## Matching a wanted gap between filled and empty levels among point defects in crystals that contain strontium

My aim was a crystal with a gap between filled and empty levels of 5.275 eV, within 0.200 eV, chosen from 11 point defects in crystals that contain strontium. I calculated each candidate's gap between filled and empty levels in turn with HSE06 in the unnamed code.

Here is the change in volume per atom of each candidate, as found in earlier calculations.

```
candidate,crystal structure,defect,change in volume (%)
SrTiO3,I4/mcm,"La-doped, cell of 40 atoms",0.2
Sr2Hf3O8,C2/m,"S-doped, cell of 26 atoms",2.9
Sr3MoO6,P2_1/c,"P-doped, cell of 40 atoms",2.3
SrAl4O7,C2/c,"S-doped, cell of 24 atoms",4.0
SrZrO3,Pnma,4.17% P,3.4
SrLu2O4,Cmcm,"In-doped, cell of 28 atoms",0.3
SrYCuSe3,Cmcm,16.7% Pd,-0.1
SrHfO3,I4/mcm,12.5% Ta,-0.6
SrBi2O6,P-31m,"S-doped, cell of 27 atoms",3.4
SrSc2O4,Cmcm,"Bi-doped, cell of 42 atoms",2.6
Sr2Ca2BiSbO,I4mm,"P-doped, cell of 35 atoms",-2.0
```

Earlier results for point defects in crystals that contain strontium show that those with a larger change in volume per atom mostly have a larger gap between filled and empty levels, and I used this to guide my choice.

The search opens with SrHfO3 with 12.5% Ta, whose gap between filled and empty levels turns out to be 0.000 eV. The value is too low, so the next candidate has a larger change in volume per atom: S-doped SrAl4O7, at 4.0 %, giving 5.213 eV. That meets the target of 5.275 eV, so this crystal is the one.